We ask what strain along [110] under uniaxial stress brings the transverse strain of NaLaHfSnO6 (I-4) to −0.180 %, allowing a deviation of 0.030 %. The answer is sought through calculations with PBEsol in VASP. The calculations, however, can be carried out only at the settings -1.6, -0.8, +0.8 and +1.6 %, and the answer must therefore be sought among these values.

A first calculation at −1.6 % yields 0.354 %. It is known that a crystal that is stretched in one direction usually shrinks across it. With the current value too high, this fixes the side on which the search must continue, and the run with −0.8 % returned 0.175 %. The last two runs, joined by a straight line, suggest that the target is reached at about +0.79 %. We therefore take +0.8 %, the nearest setting, and obtain −0.172 %. With this value inside the tolerance, the search comes to an end.